Sought: a crystal among 12 crystals that contain niobium with a density of states near the Fermi level of 0.860 states/eV per atom, to within 0.050 states/eV per atom. Calculations use rVV10 in VASP 6.6.1, one candidate after another. The table gives the mean atomic mass, already known, for every candidate.

\begin{tabular}{lrr}
\hline
candidate & structure & mean atomic mass (u) \\
\hline
NbPt2S6 & C2/m & 75.05 \\
NbN & NiAs type & 53.46 \\
TaNb & CsCl type & 136.93 \\
NbV & CsCl type & 71.92 \\
NbSi2 & Cmcm & 49.69 \\
NbS2 & CdI2 type & 52.34 \\
Nb3Co3Si2Ge & P-6 & 64.92 \\
ZrNb2WN4 & P3m1 & 64.61 \\
NbWTe4 & Cm & 131.19 \\
ZrTaNb2N4 & P3m1 & 64.25 \\
NbSbSe4 & P-6m2 & 88.43 \\
NbSi4Ge2C3 & P3m1 & 38.65 \\
\hline
\end{tabular}

The choice rests on earlier results for crystals that contain niobium, in which a higher mean atomic mass mostly comes with a higher density of states near the Fermi level. ZrNb2WN4 comes first. Its density of states near the Fermi level is 0.430 states/eV per atom. Too low, so the search moves to a higher mean atomic mass. NbSbSe4, at 88.43 u, gives 0.832 states/eV per atom. This crystal meets the target within the tolerance, which ends the search.